A band gap of 0.480 eV, to within 0.070 eV, is wanted from among 10 crystals that contain nitrogen. The band gap is worked out in Elk with PBE, one crystal at a time. The structures had been relaxed beforehand with PBEsol.

Known in advance for every candidate is its mean atomic mass, given here.

| candidate | mean atomic mass (u) |
|---|---|
| Ta3NbV2N6 (P321) | 68.5 |
| ZrWN2 (P-6m2) | 75.8 |
| MgTiIn2N4 (P-6m2) | 44.7 |
| Al3InN4 (Pm-3m) | 31.5 |
| SnNF (half-Heusler) | 50.6 |
| ZnSiN2 (R3m) | 30.4 |
| CoN (zinc blende) | 36.5 |
| Ta3Nb3C2N4 (Pmm2) | 75.1 |
| YInN2 (P4/mmm) | 57.9 |
| GaN (zinc blende) | 41.9 |

Earlier results for crystals that contain nitrogen show that those with a higher mean atomic mass mostly have a smaller band gap. This guides the choice here, though the rule is drawn from crystals that contain nitrogen only.

First candidate: Ta3NbV2N6. It gives 0.000 eV.

Too low. The next candidate should have a lower mean atomic mass, so YInN2 (57.9 u) is tried. It gives 0.000 eV.

Since the value is too low, MgTiIn2N4 is chosen for its lower mean atomic mass of 44.7 u. Its result is 0.477 eV.

This is the crystal in question, and the search ends.